We look for the strain along [11-20] under uniaxial stress that gives BaSr2Ti3O9 (P-3m1) a volume per atom of 12.36 Å³, to within 0.01 Å³. Each run is an r2SCAN calculation in VASP. For this search, the available settings are 0, +0.8, +1.6 and +2.4 %. Values in between cannot be calculated.

First try: 0 %. This gives 12.26 Å³. Here the result is too low. It is known that stretching a crystal usually gives it more volume. Following this, we try +0.8 %. It yields 12.31 Å³. Draw a straight line through the last two results. It hits the target at about +1.60 %. We run the nearest setting, +1.6 %, and get 12.36 Å³. The result matches 12.36 Å³ within the tolerance. We stop here.